We want the pressure at which TiN (rock salt) has a mean nearest-neighbour distance of 2.0606 Å, to within 0.0020 Å. The runs below use GFN1-xTB in tblite. Keep in mind that the calculations are available at 0, 3, 6, 9 and 12 GPa and at no other settings.

Starting at 0 GPa, we obtain 2.0944 Å. At this point the result is too high. It is known that pressure usually brings the atoms closer together. Following that, the next run uses 3 GPa, and the value there is 2.0857 Å. The last two runs suggest, by a straight line, a setting of about 11.7 GPa. At 12 GPa, the closest available, the result is 2.0619 Å. That result is close enough to the target, and the search ends.